**Locating the share of S replaced by Te that yields a desired lattice parameter a for HfS2 (CdI2 type)**

At which share of S replaced by Te does the lattice parameter a of HfS2 (CdI2 type) reach 3.64 Å, within 0.02 Å? We answer this with r2SCAN+D3(BJ) calculations in the unnamed code. Calculations are available only at 0, 25, 62.5, 87.5 and 100 %.

A first calculation at 100 % returns 3.97 Å.

The opening run at the edge of the range produced a value that is too high. With one side excluded, the search continues at 62.5 %, which yields 3.83 Å.

The last two results, joined by a straight line, meet the target at roughly 12 %. At 0 %, the nearest setting, the calculation yields 3.63 Å.

The search is complete after three runs, since this value matches the target within the tolerance.